At which biaxial strain in its plane does the minimum direct gap of WSe2 (single layer) reach 1.450 eV, within 0.020 eV? Calculations with PBE in FLEUR MaX-R8.1 answer this. Only the settings -1, 0, +1 and +2 % are available for calculation.

Starting at 0 %, we get 1.563 eV. That is too high, and one run does not show which way to go, so we try -1 %. It gives 1.694 eV. Fitting a straight line to the last two runs, we expect the target at about +0.9 %. The run at +1 %, the nearest setting, returns 1.444 eV. This result lies close enough to the target of 1.450 eV, and the search ends after three runs.